**The density of Ge2SnO6 (C2/c) as a function of biaxial strain in the (001) plane: locating a target value**

For Ge2SnO6 (C2/c), we look for the biaxial strain in the (001) plane that gives a density of 4.79 g/cm³, accepting a deviation of 0.01 g/cm³. The runs are done with LAMMPS at the rigid-ion Morse level. In this protocol, the allowed settings are fixed to -0.5, 0, +0.5 and +1 %. Intermediate settings cannot be run.

We start at -0.5 % and obtain 4.88 g/cm³. Known from physics: stretching a crystal usually lowers its density. With the current value too high, the search moves to 0 % and obtains 4.85 g/cm³. The last two runs, joined by a straight line, point to roughly +1.00 %. At +1 %, the nearest setting available, the result is 4.79 g/cm³. This lies within the tolerance around the target of 4.79 g/cm³, so the search ends after three runs.